**A target band gap among crystals that contain indium**

This exercise looks for a band gap of 0.76 eV, within 0.08 eV, among 12 crystals that contain indium. Candidates are run one after the other with PBE in FLEUR MaX-R8.1. Before the calculations, each structure was relaxed using PBEsol. For guidance we use the mean atomic mass, which is known for all candidates:

```
candidate     structure  mean atomic mass (u)
InAlSb2          P4/mmm                 96.33
Al3InN4            P3m1                 31.47
In2BrCl            R-3m                 86.25
GaIn2As2P            Cm                 80.03
AlGa2In2N5         R-3m                 46.61
Sc2Al2GaInN6         P1                 34.37
InN            wurtzite                 64.41
In4SbP3           I-42m                 84.25
K6InAuS4            R-3                 56.22
Mg3InC            Pm-3m                 39.95
YGa2InO6          P-3m1                 43.92
InSb3Te4Se2          Cm                114.84
```

Within crystals that contain indium, earlier results show that the band gap is mostly smaller when the mean atomic mass is higher. Candidates are chosen with this in mind.

1. The first candidate is GaIn2As2P. Its band gap comes out as 0.19 eV.
2. The value is too low. K6InAuS4, with a lower mean atomic mass of 56.22 u, comes next and gives 0.80 eV.

This is the crystal the search was looking for.